For CoNi2PtSi4 (Pm), the strain along [001] under uniaxial stress giving a mean nearest-neighbour distance of 2.2898 Å (within 0.0004 Å) is determined by PBEsol calculations in VASP. Runs can be made at -2, -1, 0, +1 and +2 % and at no other settings.

At 0 %, the first run yields 2.2920 Å. Because stretching a crystal usually moves its atoms apart, a value that is too high points to the next setting, −2 %. It gives 2.2884 Å.

A straight line through the last two runs reaches the target at about −1.2 %. The nearest available setting, −1 %, gives 2.2901 Å. This is within tolerance of the target, 2.2898 Å, and the search ends after three runs.